Search for the share of Ga replaced by Al that sets the density of YGa2InO6 (R3)

At what share of Ga replaced by Al does the density of YGa2InO6 (R3) reach 5.79 g/cm³, within 0.05 g/cm³? Calculations with PBEsol in VASP are used to answer this. Calculations are available only at 0, 25, 50, 75 and 100 %.

At 75 %, the first run yields 5.64 g/cm³.

This lies below the target, and the direction is not yet known. The second run, at 100 %, gives 5.38 g/cm³.

A straight line through the last two runs reaches the target at about 61 %. The nearest available setting is 50 %, which gives 5.89 g/cm³.

The results for 50 % and 75 %, two neighbouring settings, lie on either side of 5.79 g/cm³ and both miss the tolerance. The best available setting is 50 %, giving 5.89 g/cm³. By linear interpolation, the target corresponds to approximately 60 %.